The biaxial strain in the (100) plane at which MnFe2Co (Cmmm) reaches the wanted maximum atomic spin moment

For MnFe2Co (Cmmm), we want a maximum atomic spin moment of 2.210 μB (within 0.004 μB) and ask which biaxial strain in the (100) plane gives it. Calculations with rVV10 in VASP were used to find out. For the crystal structures we relied on a previous relaxation done with PBEsol. Our choice was restricted to the settings we could actually run, which were 0, +1.5, +3 and +4.5 %.

The run at 0 % comes out at 2.179 μB. The value from the first run, at the extreme setting, was too low. With only one direction left to go, we moved on to +3 %. This run gave 2.239 μB. The linear estimate from the last two runs is about +1.6 %. We used +1.5 %, the nearest available setting, which gives 2.210 μB. That lies within the tolerance of the target, so no more runs are needed.